**Worked example: finding the shear strain between [1-100] and [11-20] at which SiC (wurtzite) reaches a chosen band gap**

Let us find the shear strain between [1-100] and [11-20] at which SiC (wurtzite) reaches a band gap of 2.00 eV, to within 0.01 eV. We try settings one at a time, calculating each with VASP at the TM level. Keep in mind that results can be obtained for 0, +1.5, +3 and +4.5 % only, so those are the settings we can check.

Run one is at 0 % and yields 2.14 eV. We began at one end of the range and got a value above the target. The search can only continue in one direction now. Trying +3 % gives 2.00 eV. That is within the tolerance of the target, so no further runs are needed.